### MgTe (wurtzite): adjusting the biaxial strain in the (0001) plane to obtain a set density

This search looked for the biaxial strain in the (0001) plane that gave MgTe (wurtzite) a density of 3.951 g/cm³, within 0.010 g/cm³. The density was calculated with MACE-MPA-0+D3(BJ), using MACE 0.3.16. The only settings at which runs could be carried out were -4.5, -3, -1.5 and 0 %.

I started at 0 %, which gave 3.817 g/cm³. At this point the value was too low. From physics, stretching a crystal usually lowers its density. Following this, -3 % was run next and gave 3.953 g/cm³. This met the target of 3.951 g/cm³ within the tolerance, so the search was complete.